**Adjusting the biaxial strain in the (11-20) plane until GaSe (P-6m2) has the required in-plane stress**

Which biaxial strain in the (11-20) plane puts the in-plane stress of GaSe (P-6m2) at −1.11 GPa, within 0.20 GPa? Calculations with r2SCAN+D3(BJ) in VASP settle it. Runs are only available at -2, -1, +1 and +2 %.

Starting at +2 %: 1.34 GPa. So far the result is too high. Because more stretching needs more tensile stress, the setting moves to +1 %, which gives 0.71 GPa.

Drawing a straight line through the last two results gives about −1.9 %. At −2 %, the closest setting, the result is −1.52 GPa. A straight line through the last two runs reaches the target at about −1.4 %. The nearest available setting is −1 %, which gives −0.69 GPa. There is no setting that hits −1.11 GPa. It falls between the results of the adjacent settings −2 % and −1 %, both outside the tolerance. Closest: −2 %, with −1.52 GPa. By linear interpolation the target corresponds to about −1.5 %.